For WSi2 (P6_222), we seek the strain along [0001] under uniaxial stress that yields a volume per atom of 13.480 Å³ to within 0.009 Å³, by means of r2SCAN calculations in VASP 6.6.1. No settings other than -1, 0, +1 and +2 % were included in the calculations.

A first run is performed at 0 % and gives 13.354 Å³. The result to date is too low. It is established that stretching a crystal usually gives it more volume, so the search continues with +1 %, for which a value of 13.415 Å³ is obtained.

A linear estimate based on the last two runs places the target near +2.1 %. The closest setting available is +2 %, which yields 13.477 Å³. Agreement with 13.480 Å³ is thus achieved within the tolerance, concluding the search after three runs.